Our target is a formation energy of -1.594 eV/atom, within 0.080 eV/atom, among 13 crystals of space group Pnma. Candidates are calculated one at a time with PBE+U in VASP 6.6.1.

For reference, the table below lists the volume per atom of each candidate, taken from earlier calculations.

```
candidate  volume per atom (Å³)
NaMn2O4                   10.64
CrAgAuO4                  17.00
MnTlAgO3                  17.76
LuNiO3                    10.51
EuZnSe2                   26.34
CaCrCoO4                  10.14
LiCoAsO4                  11.30
HoNiO3                    10.86
GdIrC2                    12.64
GdAgSiO4                  14.45
MnCuAsO4                  12.89
GdCoSn                    20.60
EuAg2Te2                  29.00
```

In earlier results for crystals of space group Pnma, candidates with a larger volume per atom mostly also had a higher formation energy, so we let the volume per atom steer the search.

1. Calculating CrAgAuO4 first, we find a formation energy of -0.996 eV/atom.
2. Being above the target, this calls for a candidate with a smaller volume per atom. MnCuAsO4, at 12.89 Å³, gives -1.541 eV/atom.

This is close enough to -1.594 eV/atom to satisfy the tolerance, and we take this crystal as the result.